Goal: find one of 16 indium-doped crystals with a change in volume per atom of 3.2 %, within 0.2 %. Candidates are calculated one by one with HSE06 in the unnamed plane-wave code. The following table gives the known distance to the site's neighbours of the candidates. All values are from earlier calculations.

| candidate | crystal structure | defect | mean distance to neighbours (Å) |
|---|---|---|---|
| ZnAg2SiS4 | Pc | In-doped, cell of 32 atoms | 2.6386 |
| BaRuO3 | R-3m | In-doped, cell of 30 atoms | 2.1555 |
| SiS2 | I-42d | In-doped, cell of 48 atoms | 2.4498 |
| ZnCu2SiS4 | Pmn2_1 | In-doped, cell of 32 atoms | 2.6447 |
| Al3Rh2Ru | P4/mmm | In-doped, cell of 24 atoms | 2.6463 |
| SiGe4SnN8 | I-4 | In-doped, cell of 28 atoms | 2.0974 |
| Mg2CdHgTe4 | P3m1 | In-doped, cell of 32 atoms | 2.8968 |
| Ag2HgSnTe2Se2 | Fmm2 | In-doped, cell of 32 atoms | 2.6990 |
| Sc2Ge2O7 | C2/m | In-doped, cell of 33 atoms | 2.0081 |
| AlCo2Si2 | P-3m1 | In-doped, cell of 45 atoms | 2.4546 |
| CuAgHgGeTe4 | I-4 | In-doped, cell of 32 atoms | 2.7826 |
| BN | wurtzite | In-doped, cell of 72 atoms | 1.9140 |
| GeSe2 | I-42d | In-doped, cell of 48 atoms | 2.5854 |
| SrLu2O4 | Cmcm | In-doped, cell of 28 atoms | 2.6293 |
| Hf2Ge | I4/mcm | In-doped, cell of 24 atoms | 2.8645 |
| CoPtO2 | R-3m | In-doped, cell of 28 atoms | 2.0843 |

For indium-doped crystals, earlier results link the two properties. Those with a larger distance to the site's neighbours mostly have a smaller change in volume per atom. The next candidate is chosen on this basis.

The first candidate is In-doped Sc2Ge2O7. Its change in volume per atom comes out as 3.7 %. Above the target, so we move to a larger distance to the site's neighbours. In-doped SiGe4SnN8 has 2.0974 Å and gives 3.1 %. This is the crystal the search looked for.